At which pressure does the minimum direct gap of CaSO4 (F-43m) reach 5.198 eV, within 0.007 eV? I answer this question with PBEsol+D3 calculations in GPAW 26.7.0. I can only run the calculation at the following settings: 0, 1, 2 and 3 GPa.

My first run is at 3 GPa. The result is 5.328 eV. At the extreme setting I started from, the result was too high. With just one direction left open, 2 GPa is next, and it gives 5.290 eV. From the last two runs, a straight line suggests about -0.4 GPa. I take 0 GPa, the nearest available setting, which gives 5.195 eV. With this I have reached 5.198 eV within the tolerance, after three runs in all.

The table below lists all the runs I have just described, in the order in which I made them.

\begin{tabular}{lr}
\hline
pressure (GPa) & minimum direct gap (eV) \\
\hline
3 & 5.328 \\
2 & 5.290 \\
0 & 5.195 \\
\hline
\end{tabular}